For TiNiGe (half-Heusler), the strain along [111] under uniaxial stress giving a minimum direct gap of 1.336 eV, within 0.009 eV, was sought. The runs used PBEsol in VASP 6.6.1. Runs were available for 0, +0.8, +1.6 and +2.4 %, and only for these.

At 0 %, the starting point, the result was 1.355 eV.

Next came +0.8 %, which gave 1.309 eV. It was chosen because the first run, made at an extreme setting, had given a value that was too high, leaving settings on one side only. The closest result was 1.355 eV, obtained with 0 %. No setting fell within the tolerance: the neighbouring settings 0 % and +0.8 % gave results on either side of 1.336 eV, and a straight line between them reached it at about +0.33 %.